For Ge2C (P3m1), the question was which pressure would bring the lattice parameter a to 3.207 Å, within 0.002 Å. Runs with MACE-MPA-0 in MACE were made to settle it. The available settings were 0, 2, 4 and 6 GPa, and no calculations were made between or beyond them.

The first run, at 4 GPa, gave 3.223 Å. The result so far was too high. Since pressure usually shortens the lattice parameters, the next run used 6 GPa, which gave 3.208 Å. At 6 GPa, the value of 3.208 Å met the target, and two runs had been needed in all.